Calculations with PBE+D3(BJ), performed in Quantum ESPRESSO 7.5, are used to locate the biaxial strain in the (0001) plane at which Cu (hcp) has a density of 9.53 g/cm³, within 0.02 g/cm³. Within this study, a crystal can be computed at -1.6, -0.8, 0, +0.8 and +1.6 % only.

At 0 %, the starting point, the calculation returns 9.31 g/cm³. It is well established that stretching a crystal usually lowers its density. As the current result was too low, the setting −0.8 % was the sensible next choice, and it returned 9.42 g/cm³.

A straight line through the previous two results meets the target at approximately −1.60 %. Running at the nearest available setting, −1.6 %, gives 9.53 g/cm³. The value is acceptably close to 9.53 g/cm³, and no further runs are required.